The task is to find the pressure at which CsCl (rock salt) has a lattice parameter a of 6.763 Å, give or take 0.020 Å. We use LAK in VASP and try one setting after another. Only 0, 1, 2, 3 and 4 GPa are available as settings for the runs, and any answer must be chosen from among them.

At 3 GPa, the starting point of the search, the result is 6.686 Å. With a value that is too low, we can use what physics tells us to pick the next setting. In this case pressure usually shortens the lattice parameters, which points toward 2 GPa, and that setting gives 6.760 Å. That result is close enough to the target, 6.763 Å, and the search ends after two runs.